Search over pressure for a wanted density of NiPdPt2Ge4 (Pm)

At which pressure does the density of NiPdPt2Ge4 (Pm) come to 11.55 g/cm³, within 0.02 g/cm³? Calculations with WC, run in SIESTA, are used to settle this. Calculations are limited to a fixed set of settings, namely 0, 1.5, 3, 4.5 and 6 GPa.

The search begins at 0 GPa, where the calculation gives 11.23 g/cm³. It is known that pressure raises the density. With the value so far too low, the workflow continues on the side this indicates and calculates 1.5 GPa, which yields 11.34 g/cm³. A straight line through the last two runs reaches the target at about 4.4 GPa. The nearest available setting is 4.5 GPa, which gives 11.54 g/cm³. The value is close enough to the target, and the workflow ends the search at this point.

Taken together, the runs described in this section are summarised below in the order in which they were made.

| pressure (GPa) | density (g/cm³) |
|---|---|
| 0 | 11.23 |
| 1.5 | 11.34 |
| 4.5 | 11.54 |